We now ask which of 8 crystals of space group Pmm2 has a Fermi velocity of 3.98 ×10⁵ m/s, within 0.10 ×10⁵ m/s. The Fermi velocity is calculated with LDA (VWN) in FLEUR MaX-R8.1, one candidate at a time. All structures had first been relaxed with r2SCAN, and the calculations were then done on those structures.

Each candidate comes with a known mean atomic mass, listed here.

| candidate | mean atomic mass (u) |
|---|---|
| HgSnTeSe | 131.47 |
| IrRu3 | 123.86 |
| VWSiC | 68.72 |
| WMoSiC | 79.97 |
| TiVN2 | 31.71 |
| NbWSiC | 79.21 |
| PtIrWMo | 166.77 |
| VWN2 | 65.70 |

To choose among the candidates, we use a trend seen in earlier results for crystals of space group Pmm2: those with a higher mean atomic mass mostly show a higher Fermi velocity.

We begin with IrRu3, which gives 5.82 ×10⁵ m/s. We are above the target, and a crystal with a lower mean atomic mass comes next: VWN2, at 65.70 u. Its result is 3.96 ×10⁵ m/s. Since this falls within the tolerance, this crystal is the answer, found after two runs.